This experiment searches 15 crystals of three elements for a density of 7.48 g/cm³, allowing 0.30 g/cm³ either way. Each candidate is calculated separately with PBE, using the unnamed code.

Known values of the mean atomic mass for the candidates are as follows.

| candidate | mean atomic mass (u) |
|---|---|
| LiGaI2 (P4mm) | 83 |
| ZrAl3N4 (Pm-3m) | 29 |
| Zn3In4O (R3m) | 84 |
| TaMo2C3 (P6_3/mmc) | 68 |
| NaVP (P4/mmm) | 35 |
| RhRu4Te (F-43m) | 106 |
| ZrAl2N3 (P3m1) | 31 |
| Mg2ZnS3 (Cmc2_1) | 35 |
| TiMoGe4 (P4/mmm) | 72 |
| AlBN2 (chalcopyrite) | 16 |
| Al2BN (R-3m) | 20 |
| Al7BN8 (P3m1) | 19 |
| Mg3CdSe4 (P4/mmm) | 63 |
| BaTl3B (P6_3/mmc) | 152 |
| AlB3P4 (P-4m2) | 23 |

For crystals of three elements, earlier results suggest that the mean atomic mass and the density mostly rise together. Candidates with a higher mean atomic mass are therefore expected to have a higher density.

Candidate 1 is Mg2ZnS3, giving 2.63 g/cm³. The value is too low. We move to a higher mean atomic mass and take RhRu4Te (106 u), which gives 10.90 g/cm³. Assuming a linear relation through the last two results, the target corresponds to a mean atomic mass of about 77 u. The remaining candidate closest to this is TiMoGe4, with a mean atomic mass of 72 u, and it yields 7.61 g/cm³. The result matches the target of 7.48 g/cm³ within the tolerance, and this crystal is the one sought. The search ends after three runs.